Exercise: screening crystals of three elements for a chosen elastic constant C13

Using PET-OMAD-S in UPET 0.3.1, I calculate the elastic constant C13 of 12 crystals of three elements one by one until one comes to 72.64 GPa, within 5.00 GPa. The table below lists the volume per atom of each candidate, taken from earlier calculations.

```
candidate	structure	volume per atom (Å³)
Zr5MoN6	P-6m2	11.36
Ga2TeS	R-3m	20.96
HfMoC	P3m1	13.77
Al6AsP5	P3m1	20.85
ZrHf4C5	R-3m	12.34
CuPdSb2	P-3m1	19.54
Cu4SbAs	P4mm	14.80
SrAl2Bi2	P6_3/mmc	31.47
HfNbC2	I4_1/amd	11.56
GaIn2Se3	P-3m1	23.28
PdIrGe	P4/nmm	15.37
Pt6Si2Ge	P-62m	14.64
```

For crystals of three elements, a larger volume per atom has mostly gone with a lower elastic constant C13 in earlier results, and this guides my choice.

I start with SrAl2Bi2. The calculation gives 24.00 GPa. Since the value is too low, I move to Ga2TeS, whose volume per atom is smaller at 20.96 Å³. The result is 45.11 GPa. Too low. The next candidate should have a smaller volume per atom, so I pick PdIrGe (15.37 Å³), which gives 165.06 GPa. The last two results, joined by a straight line, point to a volume per atom of about 19.68 Å³. I pick CuPdSb2, the nearest remaining candidate with 19.54 Å³, which gives 73.85 GPa. It matches the target of 72.64 GPa within the tolerance, so this is the crystal I was looking for.